Among 10 crystals of space group Pmn2_1, one with a transverse speed of sound of 2.958 km/s within 0.060 km/s is sought. Candidates are calculated one after the other with PET-OMat-S using UPET. The mean nearest-neighbour distance of each candidate is known from earlier calculations and is listed in the following table.

```
candidate  mean nearest-neighbour distance (Å)
HfTiN                                    2.150
CaPbH4                                   2.288
ZrCoSi2                                  2.450
Fe3NiP2                                  2.201
ZrRuSi2                                  2.549
PdRuSi2                                  2.427
In6FeOs                                  2.656
InNiPdSb                                 2.621
In2SeS                                   2.587
NiMoSi2                                  2.386
```

Earlier results for crystals of space group Pmn2_1 show that those with a larger mean nearest-neighbour distance mostly have a lower transverse speed of sound. This tendency guides the choice of candidates here.

1. The first candidate is In6FeOs, with a transverse speed of sound of 2.280 km/s.
2. Since the result falls short of the target, the next candidate is chosen with a smaller mean nearest-neighbour distance. This is ZrCoSi2, with a mean nearest-neighbour distance of 2.450 Å, and its calculation yields 3.362 km/s.
3. A linear estimate from the last two results puts the target near a mean nearest-neighbour distance of 2.527 Å. The closest remaining candidate is ZrRuSi2 (2.549 Å), which yields 2.938 km/s.

With this result, the crystal sought has been found, the target of 2.958 km/s having been met after three runs.